Among 12 crystals of space group P3m1 that contain selenium, a crystal with a Young's modulus of 51.56 GPa (tolerance 1.00 GPa) is sought. Each candidate is calculated separately with PET-OMat-S in UPET.

The mean nearest-neighbour distance of each candidate, known from earlier calculations, is listed below.

| candidate | mean nearest-neighbour distance (Å) |
|---|---|
| Mg2Hg2SeS3 | 2.53 |
| Mn2TeSe | 2.61 |
| Zn2CdHgSe4 | 2.54 |
| Zn5HgTe4Se2 | 2.60 |
| Hg6Se5S | 2.68 |
| Mg5Zn3SeS7 | 2.42 |
| MgHgSe2 | 2.64 |
| CsNaNbSe2 | 2.89 |
| ZnCd2SeS2 | 2.51 |
| ZnCuSeS | 2.33 |
| ZnCd5Se3S3 | 2.56 |
| Mg2Zn4SeS5 | 2.39 |

Selection rule, valid for crystals of space group P3m1 that contain selenium: a larger mean nearest-neighbour distance mostly indicates a lower Young's modulus, according to earlier results.

Candidate 1: CsNaNbSe2. Calculated Young's modulus: 23.19 GPa. To raise the result, Zn2CdHgSe4 is chosen, whose mean nearest-neighbour distance is smaller (2.54 Å). Its value is 51.71 GPa. This crystal is the one sought, and the search ends.